# Matching a target transverse speed of sound across crystals of four elements

We search 13 crystals of four elements for one with a transverse speed of sound of 2.14 km/s, within 0.06 km/s, and calculate each candidate in turn with SevenNet-0 in SevenNet. For each candidate, we already know the mean nearest-neighbour distance from previous calculations. The table collects these values.

```
candidate   structure  mean nearest-neighbour distance (Å)
Ti2ZnCdO6          R3                               1.9404
Al6NiCuPt2       P3m1                               2.4806
HfSi2GeO8        Immm                               1.8424
GaIn3As2P2       Fmm2                               2.4997
TiTaNbO6         C2/m                               1.9920
ThRbCuS3         Cmcm                               2.6047
Ca2MgAsN       P4/mmm                               2.4472
ZrTiMoN3         I4mm                               2.1293
Mg2Ti3GaO8       R-3m                               2.0049
V2CrWN4         P-3m1                               2.0800
Mg3Zn4CdO8         Pm                               2.0049
AlGaCdS4          I-4                               2.3202
Y2SiGeO7           Cm                               1.7964
```

For crystals of four elements, earlier results link a larger mean nearest-neighbour distance to a lower transverse speed of sound in most cases, and we pick candidates accordingly.

The first candidate is Ti2ZnCdO6, and its transverse speed of sound comes out as 2.86 km/s. Since the value is too high, we try ZrTiMoN3, which has a larger mean nearest-neighbour distance (2.1293 Å). It gives 3.10 km/s. For ZrTiMoN3, the value goes the wrong way, which shows that the mean nearest-neighbour distance is not all that counts. We need a lower result, so we take Ca2MgAsN, with a larger mean nearest-neighbour distance of 2.4472 Å. The calculation gives 3.49 km/s. The result for Ca2MgAsN runs against the rule of thumb, so other factors besides the mean nearest-neighbour distance play a part. Since the value is too high, we try ThRbCuS3, which has a larger mean nearest-neighbour distance (2.6047 Å). It gives 1.55 km/s. Fitting a straight line to the last two results gives about 2.5568 Å for the mean nearest-neighbour distance. The closest candidate left is GaIn3As2P2 (2.4997 Å), which yields 2.16 km/s. That makes this crystal the one we want, and we stop here.